We are looking for a crystal with a maximum gap near the Fermi level of 1.2 eV, give or take 0.1 eV, among 11 point defects in crystals that contain germanium. Each candidate is calculated in turn with LDA, using VASP.

Earlier calculations give the following values of distance to the site's neighbours for the candidates.

| candidate | crystal structure | defect | mean distance to neighbours (Å) |
|---|---|---|---|
| SrLi2GeS4 | I-42m | Sb-doped, +0.8% biaxial strain in the (001) plane, cell of 32 atoms | 2.454 |
| GeO2 | P3_221 | 11.1% Al | 1.745 |
| GeSnO4 | Cmmm | Bi-doped, cell of 24 atoms | 2.164 |
| SiGeO4 | P-42_1m | Al-doped, cell of 24 atoms | 1.869 |
| ZnGeN2 | R3m | O-doped, cell of 28 atoms | 2.064 |
| Si3GeO8 | C2/m | Ga-doped, cell of 36 atoms | 1.911 |
| SiGe | zinc blende | Sb-doped, cell of 32 atoms | 2.622 |
| Si3Ge3N8 | Pm | Al-doped, cell of 28 atoms | 1.819 |
| MgGeN2 | Pna2_1 | 6.25% C | 2.023 |
| GeSb2Te3Se | – | 12.5% Sn, sheet | 3.052 |
| Ge3N4 | P6_3/m | 12.5% O | 1.937 |

Among point defects in crystals that contain germanium, a larger distance to the site's neighbours has mostly gone with a smaller maximum gap near the Fermi level in earlier results. The search uses this as a guide.

Starting with Al-doped SiGeO4: 3.7 eV. Above target, hence a candidate with a larger distance to the site's neighbours: Sb-doped SiGe, with 2.622 Å, giving 0.5 eV. On a straight line through the last two results, the target would lie at a distance to the site's neighbours of roughly 2.457 Å. Among the remaining candidates Sb-doped SrLi2GeS4 comes closest, with 2.454 Å. It gives 1.1 eV. That matches the target of 1.2 eV. Search closed after three runs.